Which of 12 crystals of space group P1 has a band gap of 1.949 eV, within 0.100 eV, is examined here with PBEsol in VASP, the band gap being calculated for one candidate at a time. Values of the volume per atom are available from earlier calculations for all candidates and are collected in the table below.

```
candidate     volume per atom (Å³)
Cd4Si3GeN8                   12.14
Mg4ZnCdO6                    12.51
GeCO4                        12.47
AlIn3Bi2P2                   29.50
Si6Ge3Sn3N16                 12.31
SiSn                         23.73
Cs4H4Se3SO16                 17.18
Ga6Sb2AsP3                   23.03
SiSeS                        23.61
Mg4SiGe3N8                   11.48
GeSn3Se2S6                   27.43
AlGa2In3As6                  25.34
```

In earlier results for crystals of space group P1, crystals with a larger volume per atom were mostly found to have a smaller band gap, and this was taken into account in choosing the next candidate. For SiSn, the first crystal calculated, the band gap comes out as 0.000 eV. To raise the result, a crystal with a smaller volume per atom is selected: Mg4ZnCdO6 (12.51 Å³). Its calculation yields 1.943 eV. This crystal meets the target within the tolerance and is thus the one being looked for.